Finding the strain along [110] under uniaxial stress at which CdGeAs2 (I-42d) reaches a set density

Target: a density of 5.480 g/cm³ for CdGeAs2 (I-42d), with a tolerance of 0.007 g/cm³. The setting to vary is the strain along [110] under uniaxial stress, and the calculations use AM05 in VASP. The settings available for the runs are -3, -1.5, 0, +1.5 and +3 %, and no others.

At 0 %, the first result is 5.498 g/cm³. Our value is too high, and stretching a crystal usually lowers its density. The search therefore moves to +1.5 %, where we get 5.465 g/cm³. The search stops here. The results for 0 % and +1.5 %, adjacent settings, enclose the target of 5.480 g/cm³, but neither is close enough. We record +1.5 %, with 5.465 g/cm³, as the closest, and estimate by linear interpolation that the target would be reached at about +0.8 %.